## Adjustment of biaxial strain in the (001) plane to meet a density specification for Zr4CN3 (Cmmm)

To find the biaxial strain in the (001) plane that brings the density of Zr4CN3 (Cmmm) to 7.11 g/cm³ (within 0.01 g/cm³), a series of PBE calculations was run in Quantum ESPRESSO 7.5. Only the following settings can be checked: -0.75, 0, +0.75 and +1.5 %.

At +0.75 %, the starting point, the result is 6.96 g/cm³. At this stage the value is too low. Given that stretching a crystal usually lowers its density, 0 % is the setting to try. It returns 7.04 g/cm³.

On a linear estimate the target lies at about −0.66 %. Running at the nearest available setting, −0.75 %, yields 7.11 g/cm³. This lies within tolerance of the target of 7.11 g/cm³, and the search ends after three runs.

For reference, the runs are tabulated here in the sequence in which they were carried out.

```
strain (%)	density (g/cm³)
0.75	6.96
0	7.04
-0.75	7.11
```